This section determines the biaxial strain in the (001) plane for which the volume per atom of Zr2InMo2Te8 (Imm2) is 28.60 Å³ within 0.02 Å³. All runs use MACE-MPA-0 in MACE 0.3.16. Runs are available at -0.5, 0, +0.5 and +1 % and at no intermediate or further settings.

The run at +1 % is the first and gives 29.08 Å³. The result so far is too high. Since stretching a crystal usually gives it more volume, the next run used 0 %, which gave 28.75 Å³.

A straight line through the last two runs reaches the target at about −0.45 %. The nearest available setting is −0.5 %, which gives 28.59 Å³. This meets the target within the tolerance. The search stops here, with three runs made in total.